At which share of Se replaced by S does MoSe2 (single layer) have a lattice parameter a of 3.32 Å, within 0.01 Å? This is determined with PBE calculations in Quantum ESPRESSO. Permitted settings for the runs are 0, 16.7, 50, 83.3 and 100 %. Intermediate values are not available.

Run 1 is at 83.3 %: 3.20 Å. The result falls short of the target. A second run at 16.7 %, to find the direction, gives 3.29 Å.

The last step went the right way but not far enough. The next run, at 0 %, gives 3.32 Å. This is close enough to 3.32 Å. The search is complete.